## Search of crystals that contain cadmium for a set value of band gap

Calculations with LDA in CP2K 2026.2 are used to find, among 11 crystals that contain cadmium, one whose band gap is 1.09 eV within 0.10 eV. Candidates are taken one at a time. Before these calculations, the crystal structures were relaxed with r2SCAN. For every candidate, the mean atomic mass is known in advance:

```
candidate     structure  mean atomic mass (u)
Cs2CdSeSO6          R3m                  53.2
NaCdSb             Pnma                  85.7
Mg3Zn3Cd2O8          Cm                  38.9
MgCdSe2            R-3m                  73.7
CdP4           P4_12_12                  47.3
CdHgO2           P4/nmm                  86.2
MgAl2Ga2CdO8       Imm2                  32.7
CdHg2Te2Se         P3m1                 141.3
Cd5Se2S3          I-4m2                  81.6
Cd5SeS4            Imm2                  76.9
CdSe           wurtzite                  95.7
```

Among crystals that contain cadmium, a higher mean atomic mass has mostly gone with a smaller band gap in earlier results, and the choice of candidates is guided by this.

The first calculation, for NaCdSb, yields 0.00 eV.

That falls short, so the next candidate is CdP4, with a lower mean atomic mass of 47.3 u. The calculation gives 1.06 eV.

Being within the tolerance, this crystal satisfies the search, and no further candidates are examined.